We seek the shear strain between [0001] and [1-100] that brings the mean nearest-neighbour distance of InSb (wurtzite) to 2.8286 Å, within 0.0004 Å, using r2SCAN calculations in VASP. Restriction: the setting is limited to 0, +1.5, +3 and +4.5 %.

At 0 %, the first run gives 2.8367 Å. Since the first run already sat at an end of the range and came out too high, every remaining candidate lies on one side of it. Next: +1.5 %. Result: 2.8340 Å. The last two runs, joined by a straight line, put the target near +4.5 %. Run at +4.5 %, the closest available: 2.8287 Å. This is close enough to the target, and the search ends here after three runs.